Using r2SCAN in VASP, runs at several settings of the shear strain between [100] and [010] are made until the minimum direct gap of Sc2AlIn3N6 (C2/m) lies within 0.005 eV of 2.843 eV. The available settings are limited to 0, +1.12, +2.25 and +3.38 %.

The search begins at +3.38 %, with a result of 2.756 eV.

The first run sat at the limit of the available settings and fell short of the target. The next run, with +1.12 %, gives 2.843 eV.

With this result inside the tolerance, the search is complete after two runs.